**Biaxial strain in the (001) plane needed for a chosen strain normal to the plane in SrZn2Ge2 (I4/mmm)**

I want the biaxial strain in the (001) plane at which the strain normal to the plane of SrZn2Ge2 (I4/mmm) reaches -0.80 %, within 0.20 %. I calculate it with r2SCAN in VASP 6.6.1. My choice is limited to -2, -1, +1 and +2 %.

At +2 % the result is -1.59 %. I need to correct a value that is too low. Given that a crystal that is stretched in a plane usually gets thinner across it, the setting to try is +1 %. It yields -0.85 %. This is close enough to -0.80 %. The search ends after two runs.